We want the lattice parameter c of Ca3NiReSe7 (I4mm) to come to 31.046 Å, within 0.060 Å, and ask which pressure achieves this. The answer comes from PET-OMAD-S calculations in UPET. We can carry out runs at 0, 1.5, 3 and 4.5 GPa and at no other settings.

Our first calculation is made at 3 GPa. It gives 30.679 Å.

So far the value is too low. Physics gives a clear hint here: pressure usually shortens the lattice parameters. Following that hint, we move to 1.5 GPa and obtain 31.079 Å. That is close enough to the target of 31.046 Å, so we stop.